**Biaxial strain in the (001) plane as a means of setting the strain normal to the plane of NaF (rock salt)**

At which biaxial strain in the (001) plane does the strain normal to the plane of NaF (rock salt) reach −0.7 %, within 0.1 %? This was determined by SevenNet-l3i5 calculations in SevenNet. Calculations are available only at -1.6, -0.8, +0.8 and +1.6 %.

At +0.8 %, the initial calculation yields −0.4 %. The result up to this point is too high. Given that a crystal that is stretched in a plane usually gets thinner across it, the setting +1.6 % is taken next, and it gives −0.8 %. This result is close enough to the target, within the stated tolerance, and the search ends at this point.